A step-by-step screen of crystals that contain palladium for a wanted maximum zone-centre phonon frequency without LO shift

Suppose we need a crystal with a maximum zone-centre phonon frequency without LO shift of 192 cm⁻¹, within 7 cm⁻¹, and we have 9 crystals that contain palladium to choose from. The maximum zone-centre phonon frequency without LO shift is calculated with PET-OMat-S in UPET 0.3.1, one candidate at a time. Before we start, it helps to look at what earlier calculations tell us. The following table gives the mean nearest-neighbour distance for each candidate.

```
candidate           mean nearest-neighbour distance (Å)
Mn2CoPd (P4/mmm)                                  2.559
TaPd3 (Cu3Au type)                                2.810
FeNi3PdPt3 (P-4m2)                                2.596
NiPdSi2 (Pmmn)                                    2.393
Pd3Ge2 (P-6m2)                                    2.582
CoPd3Pt2Si3 (Pm)                                  2.411
Pd3Pt2IrSi3 (Pm)                                  2.426
Fe6PdPt (P4/mmm)                                  2.635
MnCoPdPt (Pmmm)                                   2.685
```

We can let earlier results guide the search. Among crystals that contain palladium, those with a larger mean nearest-neighbour distance have mostly shown a lower maximum zone-centre phonon frequency without LO shift.

A first calculation for Mn2CoPd gives 274 cm⁻¹. This is too high, so we next try a crystal with a larger mean nearest-neighbour distance: MnCoPdPt, whose mean nearest-neighbour distance is 2.685 Å. It gives 227 cm⁻¹. A linear estimate from the last two results gives a mean nearest-neighbour distance of about 2.779 Å. The closest remaining candidate is TaPd3, at 2.810 Å. The result is 191 cm⁻¹. This crystal therefore meets the target of 192 cm⁻¹ within the tolerance, and the search stops after three runs.